A crystal with a chosen minimum direct gap among crystals of space group Pnnm that contain oxygen

Which of 11 crystals of space group Pnnm that contain oxygen has a minimum direct gap of 4.54 eV, within 0.20 eV? The minimum direct gap is calculated for one candidate at a time with HSE06@PBE in GPAW. The geometries come from an earlier relaxation with PBE.

The table below gives the known mean atomic mass of every candidate.

| candidate | mean atomic mass (u) |
|---|---|
| La4N2O3 | 70.2 |
| Ga2SiO5 | 30.9 |
| MoP2O8 | 26.0 |
| Al2O3 | 20.4 |
| Mg3B2O6 | 17.3 |
| CaLi4B2O6 | 14.3 |
| WP2O8 | 34.0 |
| KNa2AuO2 | 52.3 |
| PtO2 | 75.7 |
| Al2SiO5 | 20.3 |
| GaHO2 | 25.7 |

The choice of candidate follows a pattern seen earlier for crystals of space group Pnnm that contain oxygen. Where the mean atomic mass is higher, the minimum direct gap is mostly smaller.

The calculation for WP2O8, the first candidate, gives 3.50 eV. To raise the result, we choose Al2O3, whose mean atomic mass of 20.4 u is lower. The calculation gives 5.14 eV. A straight line through the last two results puts the target at a mean atomic mass of about 25.4 u. Of the remaining candidates, GaHO2 comes nearest, with 25.7 u, and it gives 4.64 eV. With a value this close to the target of 4.54 eV, this crystal is the answer, found after three runs.